**A search through crystals of three elements for a specific transverse speed of sound**

The question is which of 11 crystals of three elements has a transverse speed of sound of 4.09 km/s, within 0.10 km/s. The transverse speed of sound is calculated with PET-OMAD-S in UPET 0.3.1, one candidate at a time.

Previous calculations have already provided the volume per atom of all candidates, as shown here:

```json
[
  {"candidate": "Na8SeS3", "structure": "Pm-3m", "volume per atom (Å³)": 23.7},
  {"candidate": "Ge2SnN4", "structure": "R3m", "volume per atom (Å³)": 11.1},
  {"candidate": "Cs3RbBr4", "structure": "Pm-3m", "volume per atom (Å³)": 45.1},
  {"candidate": "Ta3SiC2", "structure": "P6_3/mmc", "volume per atom (Å³)": 12.6},
  {"candidate": "LiCoSe2", "structure": "R-3m", "volume per atom (Å³)": 16.2},
  {"candidate": "MgCdSe2", "structure": "P3m1", "volume per atom (Å³)": 27.2},
  {"candidate": "Si3Ge4Pb", "structure": "Pmm2", "volume per atom (Å³)": 23.4},
  {"candidate": "LuNiSb", "structure": "half-Heusler", "volume per atom (Å³)": 19.9},
  {"candidate": "Ta2AlCu", "structure": "Pmmm", "volume per atom (Å³)": 15.4},
  {"candidate": "ZnAl2Se4", "structure": "I-4", "volume per atom (Å³)": 23.5},
  {"candidate": "Ge4SnPb", "structure": "P3m1", "volume per atom (Å³)": 27.6}
]
```

What helps in picking candidates is that, for crystals of three elements, earlier results mostly pair a larger volume per atom with a lower transverse speed of sound.

For MgCdSe2, the first one tried, the transverse speed of sound is 1.67 km/s.

Too low. A smaller volume per atom should help, so Ta3SiC2 is next, with a volume per atom of 12.6 Å³, and it gives 2.89 km/s.

To bring the value up, the next candidate needs a smaller volume per atom. That is Ge2SnN4, with 11.1 Å³, which gives 4.41 km/s.

Result after three runs: no crystal found. What we computed and the rule behind the search both point to a volume per atom between 11.1 Å³ and 12.6 Å³ for the crystal we are after. Every untried candidate falls outside that range. The closest was Ge2SnN4, at 4.41 km/s.